The search is for a crystal among 11 crystals that contain gallium whose mean nearest-neighbour distance is 2.17 Å, within 0.02 Å. Candidates are calculated one at a time with TPSS in VASP.

Below, each candidate is listed with its mean atomic mass, which is already known.

```
candidate     structure  mean atomic mass (u)
Al2GaAsP2          P3m1                  43.4
AlGa2As2N         I-4m2                  55.0
ScGaN2             R-3m                  35.7
AlGa3As2N2         P3m1                  51.8
LiGaO2         I4_1/amd                  27.2
Al3GaRu2             C2                  58.8
AlGaCu2O4         P-3m1                  36.0
GaInP2            P-4m2                  61.6
GaInAsP            P3m1                  72.6
AlGaIn4As3P3         Cm                  72.8
Al3GaFe2             C2                  43.7
```

Among crystals that contain gallium, a higher mean atomic mass has mostly gone together with a larger mean nearest-neighbour distance in earlier results, and the choice of candidates follows this trend.

1. First, GaInP2 is calculated. Its mean nearest-neighbour distance comes out as 2.44 Å.
2. The result is too high. The next candidate therefore has a lower mean atomic mass: Al2GaAsP2, at 43.4 u, which gives 2.39 Å.
3. Too high a result calls for a lower mean atomic mass. The choice falls on LiGaO2, whose mean atomic mass is 27.2 u, and it gives 1.98 Å.
4. The last two results, joined by a straight line, point to a mean atomic mass of about 34.7 u. The next candidate is ScGaN2, whose mean atomic mass of 35.7 u comes closest, and it gives 2.18 Å.

This crystal is therefore the one sought, and the search ends.